In this exercise we ask at which pressure the mean nearest-neighbour distance of TiCo (CsCl type) reaches 2.534 Å, within 0.003 Å. We answer the question with r2SCAN calculations in VASP. The set of possible settings is fixed: runs can be made at 0, 4, 8 and 12 GPa, but not at any other value.

As a starting point we take 4 GPa, and the result is 2.568 Å. Our current result is too high, and we know that pressure usually brings the atoms closer together. This tells us which side of the range to search, and the next run, with 12 GPa, gives 2.532 Å. This result is within the tolerance, which completes the search. For an exact value of 2.534 Å, interpolation between the runs gives a setting of about 11.56 GPa.